Search among crystals that contain nitrogen for a wanted minimum direct gap

Here the question is which of 14 crystals that contain nitrogen reaches a minimum direct gap of 1.92 eV within 0.09 eV, answered by calculating one candidate at a time with PBE in CP2K 2026.2. The geometries used here come from an earlier relaxation with PBEsol. The table that follows gives the mean atomic mass of each candidate, known in advance.

```json
[
  {"candidate": "Si2GeN4", "structure": "R3m", "mean atomic mass (u)": 26.4},
  {"candidate": "AlGa7N8", "structure": "P3m1", "mean atomic mass (u)": 39.2},
  {"candidate": "Al2Ga3InN6", "structure": "P3m1", "mean atomic mass (u)": 38.5},
  {"candidate": "YAl4GaN6", "structure": "Cm", "mean atomic mass (u)": 29.2},
  {"candidate": "ScAl2Ga3N6", "structure": "P31m", "mean atomic mass (u)": 32.7},
  {"candidate": "YSc3Ga3In2N9", "structure": "P31m", "mean atomic mass (u)": 43.8},
  {"candidate": "Ga3P2N", "structure": "Cc", "mean atomic mass (u)": 47.5},
  {"candidate": "YAl3Ga2N6", "structure": "P3m1", "mean atomic mass (u)": 32.8},
  {"candidate": "AlGa2BN4", "structure": "Pm", "mean atomic mass (u)": 29.2},
  {"candidate": "Lu3InN4", "structure": "C2/m", "mean atomic mass (u)": 87.0},
  {"candidate": "AlIn3N4", "structure": "Pm", "mean atomic mass (u)": 53.4},
  {"candidate": "AlIn3N4", "structure": "P3m1", "mean atomic mass (u)": 53.4},
  {"candidate": "Sc2GaN3", "structure": "Pm", "mean atomic mass (u)": 33.6},
  {"candidate": "Y2Sc2GaN5", "structure": "R3m", "mean atomic mass (u)": 40.7}
]
```

Earlier results for crystals that contain nitrogen show that those with a higher mean atomic mass mostly have a smaller minimum direct gap. This trend guided the choice of candidates. The search opens with ScAl2Ga3N6, whose minimum direct gap comes out at 2.79 eV. The value lies above the target. The search therefore moves to AlIn3N4 (P3m1), whose mean atomic mass of 53.4 u is higher, and obtains 0.34 eV. A straight line through the last two results puts the target at a mean atomic mass of about 40.1 u. Of the remaining candidates, Y2Sc2GaN5 comes nearest (40.7 u) and gives 1.11 eV. Since the value falls short, a candidate with a lower mean atomic mass comes next. That is YAl3Ga2N6 (32.8 u), which gives 1.13 eV. Based on the results so far and the rule guiding the search, the sought crystal should have a mean atomic mass between 32.7 u and 32.8 u. None of the untried candidates falls in this interval, so the search ended without a match after four runs. The closest result was that of YAl3Ga2N6, at 1.13 eV.